**Selecting one of the crystals of space group P3m1 that contain chlorine by volume per atom**

This section records a search among 9 crystals of space group P3m1 that contain chlorine for one with a volume per atom of 23.05 Å³, within 0.30 Å³. Each candidate was calculated in turn with PET-MAD-S 1.6+D3(BJ) in UPET 0.3.1.

The table below gives the known mean atomic mass of every candidate.

```
candidate    mean atomic mass (u)
CuBiSbCl                    107.4
Mg2BrCl3                     39.1
Zn3CdBr2Cl6                  56.8
ZnCdBrCl3                    60.7
Ca2BrCl3                     44.4
Zn2BrCl3                     52.8
TiAsCl                       52.7
Cd2BrCl3                     68.5
ZnCd3Br2Cl6                  64.6
```

I relied on a trend seen in earlier results for crystals of space group P3m1 that contain chlorine: where the mean atomic mass is higher, the volume per atom is mostly larger as well.

1. My first calculation was for ZnCdBrCl3. The result is 23.73 Å³.
2. Too high, so I looked for a lower mean atomic mass and took Zn3CdBr2Cl6 (56.8 u). The result is 22.84 Å³.

So this is the crystal that the search was meant to find, reached after two runs.